## Crystals of space group P-3m1 screened for a given volume per atom

The task was to find which of 10 crystals of space group P-3m1 had a volume per atom of 17.17 Å³, within 0.70 Å³. The volume per atom was calculated with PBE in the unnamed plane-wave code for one candidate at a time. Before the search, the mean atomic mass of every candidate was already known. The values are listed here.

```
candidate  mean atomic mass (u)
Al2Ni                      37.6
Ta3P2                     121.0
LiGe2As3                   62.8
Sb                        121.8
Ge2Se3                     76.4
Hf4N2O                    108.3
VBe2P3                     27.0
ZrTi2N3                    38.2
Ta3Bi2I3                  167.7
Ru2C5                      37.5
```

Earlier results for crystals of space group P-3m1 showed that those with a higher mean atomic mass mostly had a larger volume per atom, and this guided the choice of candidates.

The calculation for the first candidate, Hf4N2O, gave 13.50 Å³. The result was below the target, and we moved to a higher mean atomic mass with Sb (121.8 u), which gave 38.00 Å³. The last two results, joined by a straight line, suggested a mean atomic mass of about 110.3 u. The next run was therefore for Ta3P2, at 121.0 u, and gave 17.00 Å³. That result matched 17.17 Å³ within the tolerance, so the search stopped after three runs.